Among 16 crystals of two elements, the aim is one with a bulk modulus of 117 GPa, give or take 9 GPa. The bulk modulus is calculated with PBE in GPAW for one candidate after another. The table below lists the volume per atom of each candidate, taken from earlier calculations.

```
candidate	structure	volume per atom (Å³)
ZrRu3	Cu3Au type	15.45
Mg3As2	P-3m1	21.59
Mg7Ta	Fm-3m	21.03
HfO2	P4_2/nmc	11.33
CuRh	P4/mmm	13.32
VRu	CsCl type	13.60
ScF3	ReO3 type	16.72
NiCu	P4/mmm	11.39
Li3Pb	Fm-3m	18.78
WP	WC type	14.67
Li3Bi	P6_3/mmc	21.28
Si3Ge5	P-43m	22.52
SrSi2	I4_1/amd	23.08
GeC7	P-43m	7.26
YSn3	Cu3Au type	26.20
GaAs	Pa-3	22.09
```

Previous results offer a hint for crystals of two elements: where the volume per atom is larger, the bulk modulus is mostly lower.

Starting with Mg3As2, the calculation gives 53 GPa. To bring the value up, a crystal with a smaller volume per atom is chosen: ScF3, at 16.72 Å³. It gives 92 GPa. By a linear estimate from the last two results, the target lies near a volume per atom of 13.60 Å³. The closest remaining candidate is VRu, at 13.60 Å³, which yields 250 GPa. The last two points suggest, along a straight line, a volume per atom near 16.23 Å³. Among those left, ZrRu3 is closest at 15.45 Å³, and its result is 224 GPa. In the end, no crystal turned up. Between 15.45 Å³ and 16.72 Å³ is where the volume per atom of the sought crystal ought to fall, according to both the rule behind the search and the values obtained so far, but every candidate not yet tried lies outside that band. The best near miss was ScF3, at 92 GPa.